I looked for the pressure at which the volume per atom of Ta2O5 (Cmmm) hits 13.512 Å³ (tolerance 0.020 Å³), using LDA in Quantum ESPRESSO 7.5. Runs are only available at 0, 1.5, 3, 4.5 and 6 GPa.

Starting at 0 GPa: 13.547 Å³. The value is too high, and since pressure lowers the volume per atom, the next run uses 3 GPa. It gives 13.385 Å³.

The target is bracketed by 0 GPa and 3 GPa. At 1.5 GPa, between them, the result is 13.465 Å³. So the search ends without a match. Between neighbouring settings 0 GPa and 1.5 GPa the result passes 13.512 Å³, but neither is close enough. Best is 0 GPa, giving 13.547 Å³. Interpolating linearly, 13.512 Å³ would be reached at about 0.6 GPa.